Which of 12 crystals of space group R3m that contain oxygen has a band gap of 1.2 eV within 0.1 eV? Candidates are calculated one after the other with LDA in CP2K. Values of formation energy for each candidate, from earlier calculations, are listed below.

\begin{tabular}{lr}
\hline
candidate & formation energy (eV/atom) \\
\hline
AlSbO3 & -2.287 \\
MgAlGa3CdO8 & -2.332 \\
ZnAlInO4 & -2.305 \\
Al2O3 & -3.282 \\
Sc2O3 & -3.805 \\
AlInO3 & -2.142 \\
ScAlO3 & -3.246 \\
MgZnCd2O4 & -1.590 \\
ScFeSb2O6 & -1.947 \\
MgCd2HgO4 & -1.274 \\
InGaZnO4 & -1.889 \\
ScAlSb2O6 & -2.424 \\
\hline
\end{tabular}

The selection uses a trend from earlier results for crystals of space group R3m that contain oxygen: where the formation energy is higher, the band gap is mostly smaller.

The search starts with Sc2O3, which gives 2.9 eV. Too high. Moving to a higher formation energy, the next run is ScAlO3 (formation energy −3.246 eV/atom), with a result of 2.6 eV. Since the value is above the target, ScAlSb2O6 is chosen next for its higher formation energy of −2.424 eV/atom. It yields 2.8 eV. For ScAlSb2O6, the value shifted in the wrong direction. The formation energy therefore does not determine the result alone, and further candidates are needed. Since the value is above the target, MgZnCd2O4 is chosen next for its higher formation energy of −1.590 eV/atom. It yields 0.2 eV. The linear estimate is a formation energy of about −1.911 eV/atom. Among the candidates not yet calculated, InGaZnO4 is closest with −1.889 eV/atom. It gives 1.2 eV. The crystal therefore matches the target, and no further candidates are needed.